# Screening crystals of space group P1 that contain nitrogen for a target formation energy

Candidates from 13 crystals of space group P1 that contain nitrogen are calculated one by one with PBE in VASP until one has a formation energy of -0.673 eV/atom within 0.050 eV/atom. The table lists the mean nearest-neighbour distance of each candidate from previous calculations.

| candidate | mean nearest-neighbour distance (Å) |
|---|---|
| Al4Ga3InN8 | 1.9291 |
| Mg4SiGe2SnN8 | 1.9043 |
| In5AsP3N | 2.4381 |
| In6Sb2As2PN | 2.4815 |
| TiSi2GeN4O2 | 1.7146 |
| Mg3ZnSi2Ge2N8 | 1.8678 |
| Mg4Si3GeN8 | 1.8440 |
| Mg4HfSi2SnN8 | 1.9157 |
| Mg4Zr2SiSnN8 | 1.9826 |
| ZrSi2GeN4O2 | 1.7284 |
| ScGaIn2N4 | 2.0556 |
| HfSi2GeN4O2 | 1.7415 |
| Sc2AlIn3N6 | 2.0366 |

Earlier results for crystals of space group P1 that contain nitrogen show that those with a larger mean nearest-neighbour distance mostly have a higher formation energy, which guides the choice. First, In5AsP3N is calculated, giving -0.098 eV/atom. The value exceeds the target, so ScGaIn2N4, with a smaller mean nearest-neighbour distance of 2.0556 Å, comes next and gives -0.436 eV/atom. The straight line through the last two results reaches the target near a mean nearest-neighbour distance of 1.7874 Å. The nearest candidate left is HfSi2GeN4O2 (1.7415 Å), with -1.414 eV/atom. From the last two results, a straight line suggests a mean nearest-neighbour distance of about 1.9795 Å. Mg4Zr2SiSnN8, with 1.9826 Å, is nearest among the rest and gives -0.991 eV/atom. The value falls short of the target, so Sc2AlIn3N6, with a larger mean nearest-neighbour distance of 2.0366 Å, comes next and gives -0.704 eV/atom. This is the crystal sought, and the search ends.